We wish to determine the biaxial strain in the (100) plane that brings the volume per atom of ScCrMo2 (P2/m) to 15.551 Å³, to within 0.030 Å³. The calculations are made in SIESTA 5.4.2 with PBE. The available settings are limited to -2, -1, 0, +1 and +2 %, and the answer must be sought among these.

A first calculation is made at 0 %. The result is 15.782 Å³. Our result is too high, and we use what is known to decide the next step. As stretching a crystal usually gives it more volume, the appropriate setting is -1 %. With it we obtain 15.650 Å³. Assuming a straight line through the two most recent points, we expect the target at about -1.8 %. The run at -2 %, the nearest available setting, gives 15.531 Å³. This is within the tolerance of the target, so the search ends here after three runs.